This search covers 9 crystals of two elements. The target is a maximum zone-centre phonon frequency without LO shift of 687 cm⁻¹, within 20 cm⁻¹. We run PBE in the unnamed plane-wave code for one candidate at a time.

The mean atomic mass of each candidate is already known. It is listed below.

```
candidate	structure	mean atomic mass (u)
Sc3Ru2	P6_3/m	67.4
AlN	NiAs type	20.5
RbI	rock salt	106.2
Si7Ge	R3	33.7
MgAl	R-3m	25.6
HfW2	cubic Laves	182.1
Ge11C	P3m1	67.6
Sc2O3	C2/m	27.6
SiO2	Imma	20.0
```

This rule holds for crystals of two elements in earlier results: if the mean atomic mass is higher, the maximum zone-centre phonon frequency without LO shift is mostly lower. It guides the search. For SiO2, the first candidate, the maximum zone-centre phonon frequency without LO shift is 1214 cm⁻¹. Too high. We move to a higher mean atomic mass and choose RbI, whose mean atomic mass is 106.2 u. The result is 65 cm⁻¹. A linear estimate from the last two results gives a mean atomic mass of about 59.5 u. Among the crystals left, Sc3Ru2 is nearest, at 67.4 u. It gives 378 cm⁻¹. The linear estimate for the mean atomic mass is about 29.1 u. No crystal left matches it exactly. Sc2O3 comes closest with 27.6 u and gives 673 cm⁻¹. So this crystal is the one we wanted. We stop.